Which of 11 crystals that contain niobium has a shear modulus of 218 GPa, within 5 GPa? To answer this, the candidates are calculated one at a time with PET-OMat-S in UPET.

The following table collects known values. It lists the formation energy of each candidate, as found in earlier calculations.

| candidate | structure | formation energy (eV/atom) |
|---|---|---|
| TaNbN2 | C2 | −1.1246 |
| TaNb2W3 | C2/m | −0.0479 |
| Nb2NiWMo4 | P4/mmm | 0.0744 |
| Nb8Ni2SiSb | P422 | −0.1705 |
| NbRu | P4/mmm | −0.1571 |
| NbV2Zn | Ama2 | 0.0557 |
| Ta3Nb3C2N4 | C2 | −0.8447 |
| TaNbAl10Pt4 | Cmmm | −0.6143 |
| TaNb3Mo2 | P-3m1 | −0.0538 |
| TaNbSbAs2P | Cm | −0.3845 |
| NbGe2B | P3m1 | 0.3132 |

The choice is guided by earlier results. For crystals that contain niobium, those with a higher formation energy mostly show a lower shear modulus. TaNb2W3 is the first candidate. Its shear modulus is 67 GPa. This falls short of the target. The next crystal, TaNbN2, has a lower formation energy of −1.1246 eV/atom. Its result is 215 GPa. That matches the target. No further crystal needs to be checked.